### Selecting among crystals that contain nitrogen by effective electron mass

Here the aim is to find, among 13 crystals that contain nitrogen, one with an effective electron mass of 0.39 mₑ, within 0.02 mₑ. The calculations use PBEsol in VASP and cover one candidate at a time. The table below lists the band gap of each candidate. These values come from earlier calculations.

\begin{tabular}{lr}
\hline
candidate & band gap (eV) \\
\hline
ScAl2InN4 (R3m) & 1.5 \\
Al2Ga3BN6 (Cm) & 3.0 \\
HfSi3Ge2N8 (Cc) & 3.0 \\
Sc3In5N8 (P-4) & 1.4 \\
AlNO4 (P3\_121) & 5.5 \\
LiZnN (P2\_1/c) & 0.4 \\
YAlN2 (P-6m2) & 0.4 \\
Zr3Si6Ge3N16 (P1) & 2.8 \\
YAl2GaN4 (I4/mmm) & 1.7 \\
SiGe5N8 (F-43m) & 1.9 \\
MgGeAsN (P3m1) & 0.9 \\
Si3N4 (Fd-3m) & 3.3 \\
YAlInN3 (P3m1) & 1.5 \\
\hline
\end{tabular}

Earlier work on crystals that contain nitrogen gives a rule. A larger band gap mostly means a larger effective electron mass. The search follows this rule.

1. The first candidate is YAl2GaN4. Its effective electron mass comes out as 0.22 mₑ.
2. This lies below the target. A crystal with a larger band gap is tried next: Si3N4, at 3.3 eV. The result is 0.38 mₑ.

That matches the target. No further crystal needs to be checked.